From a set of 12 crystals that contain tantalum, a crystal with a minimum direct gap of 4.214 eV is sought, with a tolerance of 0.100 eV. The minimum direct gap is computed for one candidate at a time using HSE06@PBE in GPAW 26.7.0. The crystal structures used in these calculations had previously been relaxed with PBE+D3(BJ). The following table lists the candidates and their known mean atomic mass.

<table>
<tr><th>candidate</th><th>mean atomic mass (u)</th></tr>
<tr><td>TaSbCl8 (P2)</td><td>58.63</td></tr>
<tr><td>KYTaInO6 (P4mm)</td><td>51.98</td></tr>
<tr><td>TaBiBr8 (P2/m)</td><td>102.92</td></tr>
<tr><td>TaF5 (I4/m)</td><td>45.99</td></tr>
<tr><td>TaNbMo2O11 (R3m)</td><td>42.78</td></tr>
<tr><td>YTaBr2Cl6 (P1)</td><td>64.24</td></tr>
<tr><td>TaInCl8 (P2)</td><td>57.94</td></tr>
<tr><td>TaAsF8 (Cmmm)</td><td>40.79</td></tr>
<tr><td>TaBiF8 (Cmmm)</td><td>54.19</td></tr>
<tr><td>Ta2Se5 (Pmmn)</td><td>108.11</td></tr>
<tr><td>TaBiCl8 (P2)</td><td>67.35</td></tr>
<tr><td>TaAsCl8 (P2)</td><td>53.95</td></tr>
</table>

For crystals that contain tantalum, previous results indicate that the minimum direct gap is mostly smaller where the mean atomic mass is higher. The next candidate is chosen on this basis.

The first calculation is carried out for Ta2Se5 and yields a minimum direct gap of 1.683 eV. This is too low, so a crystal with a lower mean atomic mass is chosen next: TaBiCl8, with a mean atomic mass of 67.35 u. It gives 3.487 eV. A linear estimate from the two most recent results puts the target near a mean atomic mass of 50.92 u. The nearest remaining candidate is KYTaInO6 (51.98 u), which yields 4.526 eV. On a linear estimate from the last two results, the target corresponds to a mean atomic mass of about 56.60 u. The candidate nearest to this is TaInCl8, at 57.94 u, and the calculation gives 4.200 eV. This crystal is therefore the one sought, and the search ends after four runs.